## A target transverse speed of sound among crystals of space group Cm

This search asks which of 12 crystals of space group Cm has a transverse speed of sound of 2.740 km/s, within 0.060 km/s. We calculate the transverse speed of sound with MACE-MPA-0 in MACE, one candidate at a time. Each candidate already has a volume per atom from earlier calculations. The table collects these values.

```json
[
  {"candidate": "Ga2Cd3SnO8", "volume per atom (Å³)": 13.365},
  {"candidate": "YScAsTe", "volume per atom (Å³)": 25.056},
  {"candidate": "Co3NiCu2", "volume per atom (Å³)": 11.292},
  {"candidate": "AlIn6As7", "volume per atom (Å³)": 28.692},
  {"candidate": "GaIn3Sb4", "volume per atom (Å³)": 34.446},
  {"candidate": "Ga3InP4", "volume per atom (Å³)": 22.384},
  {"candidate": "AlInO3", "volume per atom (Å³)": 11.716},
  {"candidate": "LiZrTiBiO6", "volume per atom (Å³)": 15.443},
  {"candidate": "AlGaS3", "volume per atom (Å³)": 19.583},
  {"candidate": "Al4Ga2As5P", "volume per atom (Å³)": 23.128},
  {"candidate": "Li4SiGeO6", "volume per atom (Å³)": 10.686},
  {"candidate": "YAl2Ga4InN8", "volume per atom (Å³)": 12.633}
]
```

Earlier results for crystals of space group Cm show that those with a larger volume per atom mostly have a lower transverse speed of sound. This guides the choice among the candidates.

The first candidate is Li4SiGeO6, with a transverse speed of sound of 4.002 km/s. Too high, so we choose AlIn6As7, whose volume per atom is larger at 28.692 Å³. Its result is 2.072 km/s. A straight line through the last two results puts the target at a volume per atom of about 22.460 Å³. Among the remaining candidates, Ga3InP4 comes nearest (22.384 Å³), and it gives 3.049 km/s. The last two results, joined by a straight line, point to a volume per atom of about 24.379 Å³. Of the candidates left, YScAsTe lies closest with 25.056 Å³. It gives 2.750 km/s. With this result inside the tolerance, the search is complete.